Using GPAW 26.7.0 with PBEsol, we calculate the minimum direct gap of 15 crystals that contain sulfur one at a time, until one reaches 1.7 eV within 0.1 eV.

The candidates and their known mean atomic masses are as follows.

```
candidate             mean atomic mass (u)
CdPb2Te2S (P-3m1)                    135.7
Na4SnS4 (P-42_1c)                     37.7
AlPS4 (I-4)                           31.0
Cd3S3O10 (P2_1)                       37.1
MgGa2S4 (Cccm)                        41.7
Mg2Cd2SeS3 (Cm)                       56.1
Cd3SeS2 (Imm2)                        80.1
Cd2HgSeS2 (Imm2)                      94.8
MgZn3Se2S2 (Amm2)                     55.3
KPH2SO3 (Cm)                          19.0
Cs2SI3Br3 (R3m)                      102.0
VGaS4 (Cmcm)                          41.5
LaCu3S3 (R-3)                         60.8
GaAgSeS (I2_12_12_1)                  72.2
Pb3TeSeS (I4mm)                      143.4
```

The choice is guided by earlier results for crystals that contain sulfur: where the mean atomic mass is higher, the minimum direct gap is mostly smaller. Starting from Cd3SeS2, the calculated minimum direct gap is 0.8 eV. With the result too low, we turn to MgZn3Se2S2, which has a lower mean atomic mass (55.3 u). Result: 1.7 eV. This crystal is the one sought, so the search ends after two runs.